## Selecting a crystal with a target band gap from crystals that contain tellurium

Which of 11 crystals that contain tellurium reaches a band gap of 1.05 eV, within 0.06 eV? To answer this, the band gap is calculated with HSE06@PBE in GPAW, one candidate after another. Structural relaxation had been performed earlier with r2SCAN, and the resulting crystal structures were used as they were.

For all candidates the mean atomic mass is known in advance, as the following table shows.

```
candidate    structure  mean atomic mass (u)
Mg3Te2Se          C222                    68
AlTlCdTe4          I-4                   122
Mg6Te5Se          Cmmm                    72
Cd5HgTe6            Cm                   127
MgPb2Te2Se        I4mm                   129
ZnCd4HgTe6          Pm                   123
Cd6TeSe2S3          Cm                    88
Sr2MgTeO6       P4/mmm                    42
Mg2Zn4Te3S3         Cm                    66
MoTeO6          P4/mbm                    40
CdSnTeSe          Ima2                   109
```

Earlier results for crystals that contain tellurium show that those with a higher mean atomic mass mostly have a smaller band gap, and this trend guides the choice of candidates.

The search begins with ZnCd4HgTe6, whose band gap comes out as 1.14 eV. The result is too high, so a candidate with a higher mean atomic mass is needed, and Cd5HgTe6, at 127 u, gives 1.08 eV. The search therefore ends with this crystal, which matches the target of 1.05 eV after two runs.